**Selecting a crystal from crystals with the Heusler structure by its lattice parameter a**

This search looks among 8 crystals with the Heusler structure for one whose lattice parameter a equals 5.8148 Å, within 0.0200 Å. Candidates are calculated one after the other with PET-OMat-S in UPET 0.3.1. The search is guided by the mean atomic mass, which is known for each candidate and listed here.

```
candidate	mean atomic mass (u)
MnAlPt2	118.02
AlNi2Mo	60.08
NbAlFe2	57.89
MnGaCo2	60.63
TaNbAl2	81.95
TiAlFe2	46.63
MnAlNi2	49.83
MnAlPd2	73.69
```

For crystals with the Heusler structure, earlier results indicate that the lattice parameter a is mostly larger where the mean atomic mass is higher. The search uses this to decide which candidate to try. The first candidate is TaNbAl2, with a calculated lattice parameter a of 6.4593 Å. The result is above the target. The search therefore moves to a crystal with a lower mean atomic mass, TiAlFe2 (46.63 u), which gives 5.8230 Å. This value matches 5.8148 Å within the tolerance, so this crystal is the one that was looked for.